A search among crystals of space group P3m1 that contain germanium for a crystal with a given elastic constant C11

Which of 9 crystals of space group P3m1 that contain germanium has an elastic constant C11 of 83.5 GPa, within 7.0 GPa? We answer this by calculating one candidate at a time with SevenNet-0 in SevenNet.

For each candidate, the volume per atom is known from previous calculations, as listed here.

| candidate | volume per atom (Å³) |
|---|---|
| Si5Ge6C | 20.3 |
| Si4GeSnC4 | 13.4 |
| Co2Ni2SiGe | 11.2 |
| Si7GeC8 | 10.7 |
| Si7Ge3Sn2 | 23.3 |
| Si3GeSn2C4 | 14.5 |
| Co3Pt2Si3Ge2 | 15.3 |
| Si3Ge5Sn2 | 24.8 |
| SiGeSn2 | 28.8 |

Among crystals of space group P3m1 that contain germanium, a larger volume per atom mostly goes with a lower elastic constant C11, as earlier results show. We use this to choose which candidate to calculate.

1. We start with Si4GeSnC4 and obtain an elastic constant C11 of 233.7 GPa.
2. We are above the target and go to a larger volume per atom: the calculation for Si7Ge3Sn2, with a volume per atom of 23.3 Å³, yields 98.3 GPa.
3. The last two results, on a straight line, point to a volume per atom of roughly 24.4 Å³. Among those left, Si3Ge5Sn2 is closest (24.8 Å³). Result: 78.1 GPa.

Si3Ge5Sn2 meets the target of 83.5 GPa with 78.1 GPa. The search took three runs.